### Picking a crystal by maximum zone-centre phonon frequency without LO shift among crystals of two elements

Among 9 crystals of two elements, I looked for one with a maximum zone-centre phonon frequency without LO shift of 306.35 cm⁻¹, give or take 20.00 cm⁻¹. Each candidate was calculated separately with r2SCAN in the unnamed plane-wave code.

The table below lists the volume per atom of each candidate, as known from earlier calculations.

\begin{tabular}{lr}
\hline
candidate & volume per atom (Å³) \\
\hline
ZrO2 (fluorite) & 10.985 \\
YSn3 (Cu3Au type) & 25.887 \\
TaGe (zinc blende) & 24.549 \\
In2O3 (Pbcn) & 12.341 \\
Ti3Ga (P6\_3/mmc) & 16.154 \\
Ge2C (P-3m1) & 15.339 \\
GeSn (zinc blende) & 28.774 \\
CdSe (NiAs type) & 23.282 \\
SrO (P6\_3/mmc) & 20.310 \\
\hline
\end{tabular}

Earlier results for crystals of two elements show that a larger volume per atom mostly goes with a lower maximum zone-centre phonon frequency without LO shift, so that's a useful guide for picking the next candidate.

In2O3 comes first, at 618.63 cm⁻¹.

That's above the target. Next is CdSe, whose volume per atom is larger at 23.282 Å³, and it gives 162.84 cm⁻¹.

From the last two results, a linear estimate gives a volume per atom of about 19.837 Å³. Of the remaining crystals, SrO is nearest with 20.310 Å³. Its result is 318.86 cm⁻¹.

This crystal fits 306.35 cm⁻¹, which means the search is over after three runs.